# Search among crystals that contain aluminium for a prescribed maximum zone-centre phonon frequency without LO shift

Among 10 crystals that contain aluminium, a crystal with a maximum zone-centre phonon frequency without LO shift of 625.42 cm⁻¹, within 20.00 cm⁻¹, was sought. The maximum zone-centre phonon frequency without LO shift was calculated for one candidate at a time with MACE-MPA-0+D3(BJ) in MACE 0.3.16.

The volume per atom of each candidate, taken from earlier calculations, is listed below.

<table>
<tr><th>candidate</th><th>structure</th><th>volume per atom (Å³)</th></tr>
<tr><td>SrTiAl2O6</td><td>I-42m</td><td>9.983</td></tr>
<tr><td>VAlO4</td><td>Cmmm</td><td>9.469</td></tr>
<tr><td>AlInSbAs</td><td>Pmm2</td><td>28.412</td></tr>
<tr><td>ScAlO3</td><td>Cm</td><td>10.530</td></tr>
<tr><td>AlGa2InS6</td><td>Cm</td><td>20.074</td></tr>
<tr><td>Sc2Al2InN5</td><td>R3m</td><td>10.348</td></tr>
<tr><td>Al2BSbAs2</td><td>Imm2</td><td>21.012</td></tr>
<tr><td>AlGaP2S8</td><td>C2</td><td>21.317</td></tr>
<tr><td>YAlN2</td><td>I4_1/amd</td><td>11.747</td></tr>
<tr><td>Al2In3As5</td><td>Cm</td><td>26.028</td></tr>
</table>

Earlier results for crystals that contain aluminium show that those with a larger volume per atom mostly have a lower maximum zone-centre phonon frequency without LO shift. This trend guided the choice of candidates.

1. The calculation for SrTiAl2O6, taken first, yields 787.20 cm⁻¹.
2. Too high. Moving to a larger volume per atom, the next candidate is AlGa2InS6 (20.074 Å³), which yields 370.69 cm⁻¹.
3. A straight line through the last two points reaches the target at a volume per atom of about 13.903 Å³. Among the candidates not yet calculated, YAlN2 (11.747 Å³) is closest and yields 635.21 cm⁻¹.

With this result within the tolerance, the search is complete. It required three runs.